At which thickness of a film with (11-20) faces does the band gap of AlH3 (R-3c) come to 2.00 eV, within 0.06 eV? Calculations with PBE in ABINIT 10.8.3 answer this. No values are stored for settings other than 4.5, 6.7, 9 and 11.2 Å.

The search opens with a run at 4.5 Å, which gives 3.03 eV.

A first run at the edge of the range gave a value that was too high. Because settings remain on one side only, 6.7 Å is tried next. It gives 2.28 eV.

Since the direction was right but the step too small, 9 Å comes next, with 1.98 eV.

Since this lies within the tolerance of the target, no further runs are needed.